### The strain along [010] under uniaxial stress at which Al5Rh (Amm2) reaches a target volume per atom

We look for the strain along [010] under uniaxial stress at which the volume per atom of Al5Rh (Amm2) reaches 15.137 Å³ within 0.020 Å³, and answer this with PBEsol calculations in VASP 6.6.1. The available settings are -1.5, 0, +1.5 and +3 %, and no others.

The search begins at 0 %, where the result is 15.019 Å³. So far the result is too low, and stretching a crystal usually gives it more volume. The search therefore continues with +1.5 % and obtains 15.147 Å³. This is close enough to the target of 15.137 Å³, which ends the search after two runs.